For TiO2 (I4_1/amd), the biaxial strain in the (001) plane giving a static permittivity of 37.1 within 1.0 is sought by calculation (PBEsol, Quantum ESPRESSO). Available settings for the runs: -2, -1, 0 and +1 %. No other values can be run.

Starting at 0 %, the result is 50.4. With the value too high and only one run so far, the next run is at -1 %. It gives 42.4. From a linear estimate through the last two points, the target lies at about -1.7 %. The nearest setting available is -2 %, which gives 37.0. The target was 37.1, and this result is within tolerance. Done.

Each of the runs above appears in the following table, earliest first.

| strain (%) | static relative permittivity |
|---|---|
| 0 | 50.4 |
| -1 | 42.4 |
| -2 | 37.0 |